The question here is at which biaxial strain in the (001) plane the strain normal to the plane of Ba4Zr3SnO12 (P4/mmm) comes to −0.5 %, to within 0.1 %. Calculations with rigid-ion Morse in LAMMPS are used to find it. The settings open to us are limited to -2, -1, +1 and +2 %, so only these can be considered.

We start with +2 % and obtain −0.9 %. We know that a crystal that is stretched in a plane usually gets thinner across it. With the current value too low, this points to −1 % as the next setting, and the run there gives 0.5 %. Fitting a straight line to the last two points, we expect the target at roughly +1.1 %. The closest available choice, +1 %, yields −0.5 %. This value is close enough to the target, so the search is finished.